### Using the biaxial strain in the (0001) plane to reach a target volume per atom for AlInAs2 (R3m)

The task: find the biaxial strain in the (0001) plane at which AlInAs2 (R3m) has a volume per atom of 26.857 Å³, give or take 0.060 Å³. Calculations with TPSS, run in VASP, will answer it. Keep in mind that runs can only be done at the following settings: -1, 0, +1 and +2 %.

Our first try is at 0 %, and it gives 26.054 Å³. So far the value is too low. Since stretching a crystal usually gives it more volume, the next setting should lie on the side this points to, so we try +1 %. It gives 26.437 Å³.

Next, we draw a straight line through the last two points. It meets the target near +2.1 %, so we run at +2 %, the closest setting, and get 26.824 Å³. Here the result matches the target of 26.857 Å³ within the tolerance, and the search ends.